Problem: at which pressure does the minimum direct gap of Cd2GeSnO6 (R3) reach 1.12 eV, within 0.04 eV? We answer this with BLYP calculations in Quantum ESPRESSO 7.5. All geometries come from an earlier relaxation with PBE. Calculations are available only at the following settings: 0, 4, 8, 12 and 16 GPa.

To start, we try 0 GPa, which gives 0.72 eV.

Our first choice was an extreme setting, and it produced a value that is too low. Only one side of the range is left to search. Running 4 GPa gives 0.92 eV.

Drawing a straight line through the last two points gives an estimate of about 8.0 GPa. We run the nearest setting, 8 GPa, and get 1.11 eV.

This is within the tolerance, so the search ends.